## Finding the biaxial strain in the (0001) plane that gives Ba2BiSbO6 (R-3) a chosen median optical transition energy

We want to find the biaxial strain in the (0001) plane at which Ba2BiSbO6 (R-3) has a median optical transition energy of 9.133 eV, within 0.010 eV. To find it, we use calculations with r2SCAN (shifted to the G0W0@HSE06 gap), carried out in VASP 6.6.1. Calculations are available only at the following settings: -1, -0.5, 0, +0.5 and +1 %.

A first run at 0 % yields 9.272 eV. This lies above the target. To learn which way the value moves, we add a run at -1 %, and it gives 9.392 eV.

From a straight line through the two most recent results, the target lies at about +1.16 %. So the next run is at +1 %, the nearest available setting. It gives 9.135 eV. The search therefore ends after three runs, since the result is within the tolerance.

For reference, the runs described above are collected in the following table, in the order they were carried out.

```
strain (%)	median optical transition energy (eV)
0	9.272
-1	9.392
1	9.135
```